At which share of Ge replaced by Si does the density of PdGe (Pnma) come to 9.3 g/cm³, within 0.1 g/cm³? Calculations with WC in SIESTA give the answer. Calculations are available only at the following settings: 0, 25, 50, 75 and 100 %.

Starting at 25 %, we obtain 8.8 g/cm³.

Too low. Since one point says nothing about the direction, we make a second run at 0 %, which gives 9.2 g/cm³. This is within the tolerance, so the search stops here.